For CsGeI2Br (Pmmm), the pressure is sought at which the band gap comes to 1.981 eV, with a tolerance of 0.010 eV. Each run is an HSEsol calculation in VASP 6.6.1. The geometries had been optimized with PBE prior to the calculations reported here. Calculations are available only at 0, 0.5, 1 and 2 GPa.

The initial run is made at 0 GPa and gives 2.122 eV.

A value that is too high at the extreme setting of the range leaves only one direction open. The search continued with 1 GPa and obtained 1.986 eV.

This lies within the tolerance, and the search ends after two runs.